Calculations with PBEsol in VASP 6.6.1 locate the thickness of a film with (100) faces at which the work function of VO2 (rutile) comes to 5.761 eV, accepting a deviation of 0.010 eV. We compute this quantity only at 4.5, 6.8, 9.1 and 11.3 Å.

At 6.8 Å, the calculation yields 5.712 eV. Being too low, this result needs a second run to indicate the direction. At 9.1 Å, we obtain 5.734 eV. We continue in the same direction to 11.3 Å, because the last step did not go far enough, and obtain 5.762 eV. This run satisfies the tolerance and completes the search.